### Searching among films that contain carbon for a chosen minimum direct gap

Among 10 films that contain carbon, the aim is to find one with a minimum direct gap of 0.456 eV, within 0.100 eV. The minimum direct gap is calculated with LDA in GPAW 26.7.0, one candidate at a time.

The mean nearest-neighbour distance of every candidate is known from earlier calculations. The following table collects these values.

<table>
<tr><th>candidate</th><th>crystal structure</th><th>film</th><th>mean nearest-neighbour distance (Å)</th></tr>
<tr><td>Si2GeSnC2(11-20)</td><td>P3m1</td><td>3.5 Å</td><td>1.909</td></tr>
<tr><td>Si3Ge2C(11-20)</td><td>P3m1</td><td>3.6 Å</td><td>2.066</td></tr>
<tr><td>GeSn2C(11-20)</td><td>R3m</td><td>3.9 Å</td><td>2.190</td></tr>
<tr><td>Ge3C(11-20)</td><td>R3m</td><td>3.6 Å</td><td>1.999</td></tr>
<tr><td>Y3C2Br(11-20)</td><td>P-3m1</td><td>7.2 Å</td><td>2.362</td></tr>
<tr><td>Si2Ge2SnC(100)</td><td>Imm2</td><td>3.8 Å</td><td>2.027</td></tr>
<tr><td>Si2Ge5C(11-20)</td><td>P3m1</td><td>9.4 Å</td><td>2.195</td></tr>
<tr><td>Si2GeC(100)</td><td>Pmn2_1</td><td>6.7 Å</td><td>1.966</td></tr>
<tr><td>NaCNO(11-20)</td><td>R3m</td><td>5.2 Å</td><td>1.458</td></tr>
<tr><td>BaCO3(001)</td><td>Pnma</td><td>17.8 Å</td><td>1.559</td></tr>
</table>

For films that contain carbon, the minimum direct gap has mostly decreased as the mean nearest-neighbour distance increased in earlier results. The choice of the next candidate follows this pattern.

The first candidate is Si3Ge2C(11-20). Its minimum direct gap comes out as 0.711 eV. The result is above the target. Moving to a larger mean nearest-neighbour distance leads to GeSn2C(11-20), whose mean nearest-neighbour distance is 2.190 Å. The calculation gives 0.604 eV. Fitting a straight line through the last two results points to a mean nearest-neighbour distance of about 2.362 Å. Y3C2Br(11-20) is the closest candidate left, at 2.362 Å, and gives 0.447 eV. With this result the sought crystal is found. The search is complete.